Here the goal is an elastic constant C13 of 61.96 GPa, to within 5.00 GPa, among 15 crystals that contain aluminium. I did the calculations one by one with PBEsol in Quantum ESPRESSO 7.5. Here is the mean nearest-neighbour distance for each candidate, taken from earlier calculations:

```
candidate           mean nearest-neighbour distance (Å)
ScAlN2 (P4/mmm)                                   2.146
YAlGa2N4 (P-42m)                                  1.974
Al2Ga2InP5 (I-4m2)                                2.382
YAl2InN4 (I-4)                                    1.981
GaAlP2 (P3m1)                                     2.358
TaAlC2 (R-3m)                                     2.173
SrAlSiH (P3m1)                                    2.114
Al2Ga3InN6 (P-4m2)                                1.943
GaAlAs2 (I-42d)                                   2.455
AlIn2Sb3 (P3m1)                                   2.735
Al2GaBiAs2 (I-4m2)                                2.522
NbAlO4 (I-4m2)                                    1.930
Al3Mo (I4/mmm)                                    2.670
Al3P2N (I-4m2)                                    2.162
ScAlN2 (P4/nmm)                                   2.015
```

For crystals that contain aluminium, earlier results show that those with a larger mean nearest-neighbour distance mostly have a lower elastic constant C13, so I used that to guide the choice.

For YAl2InN4, my first candidate, the elastic constant C13 is 138.75 GPa. Since the value is too high, the next choice is GaAlAs2, whose mean nearest-neighbour distance is larger at 2.455 Å. The result is 52.22 GPa. The straight line through the last two points hits the target around a mean nearest-neighbour distance of 2.402 Å. Al2Ga2InP5 is closest among the rest, with 2.382 Å, and gives 61.44 GPa. This is the one, and the search ends here.